The question is at which strain along [010] under uniaxial stress the transverse strain of ZnSnSeC (I2_12_12_1) reaches −0.649 %, within 0.060 %. We answer it with PET-OMAD-S calculations in UPET 0.3.1. Keep in mind that the calculations are available at -1.5, -0.75, +0.75 and +1.5 % and at no other settings.

Run 1 is at −0.75 % and yields 0.228 %. At this point the result is too high. It is known that a crystal that is stretched in one direction usually shrinks across it. Following that, the next run uses +0.75 %, and the value there is −0.365 %. A straight line through the last two runs reaches the target at about +1.47 %. The nearest available setting is +1.5 %, which gives −0.646 %. That meets the target within the tolerance, which ends the search after three runs.

All of the runs discussed so far are summarised below, in the order in which they were performed.

```
strain (%)  transverse strain (%)
−0.75                       0.228
0.75                       −0.365
1.5                        −0.646
```